I want the biaxial strain in the (0001) plane that brings the volume per atom of HfSn3Se6S2 (P3m1) to 24.20 Å³, within 0.04 Å³, and I find it through LDA calculations in SIESTA. Only the following settings can be used for a run: -0.8, 0, +0.8 and +1.6 %.

The run at 0 % comes first and gives 23.90 Å³. So far the result has been too low. Stretching a crystal usually gives it more volume, which is why I chose +1.6 % for the next run. The result was 24.27 Å³. The target is between what 0 % and +1.6 % gave, so I go to +0.8 % in between and get 24.09 Å³. Between the neighbouring settings +0.8 % and +1.6 % the result passes 24.20 Å³, but it lands within the tolerance at neither. The nearest result is 24.27 Å³, at +1.6 %. A straight-line estimate places the target at about +1.29 %.

The following table gives the complete sequence of runs, in the order I ran them.

| strain (%) | volume per atom (Å³) |
|---|---|
| 0 | 23.90 |
| 1.6 | 24.27 |
| 0.8 | 24.09 |